This section searches for the biaxial strain in the (0001) plane that brings the density of Si5Ge3Sn2 (R3m) to 4.11 g/cm³, to within 0.01 g/cm³, using MACE-MPA-0 calculations in MACE. Calculations can be run only at the settings -0.75, 0, +0.75 and +1.5 %, so the answer has to be taken from among these values.

The first run, at 0 %, gives 4.14 g/cm³. It is known that stretching a crystal usually lowers its density. As the value obtained so far is too high, the search moves to +1.5 %, and the result there is 4.06 g/cm³. Following a straight line through the last two runs, the target lies near +0.56 %. The next run uses +0.75 %, the nearest setting, and gives 4.10 g/cm³. This is close enough to the target to fall within the tolerance, and the search finishes with three runs.

The table below lists every run described above, in the order in which it was made.

| strain (%) | density (g/cm³) |
|---|---|
| 0 | 4.14 |
| 1.5 | 4.06 |
| 0.75 | 4.10 |